Goal: find the share of Nb replaced by Mo that gives Ta2Nb2C3 (R3m) a mean nearest-neighbour distance of 2.1505 Å, to within 0.0020 Å. Each run is a PBEsol calculation in the unnamed code. The available settings are 0, 25, 50, 75 and 100 %. No other settings can be run.

We start at 100 %. The result is 2.1349 Å. The first run used an end setting and gave a value that was too low. Only settings on one side remain. The next is 75 %, which gives 2.1426 Å. A straight line through the last two points gives about 49 %. The nearest available setting is 50 %. It yields 2.1496 Å. This lies within the tolerance of the target. The search took three runs.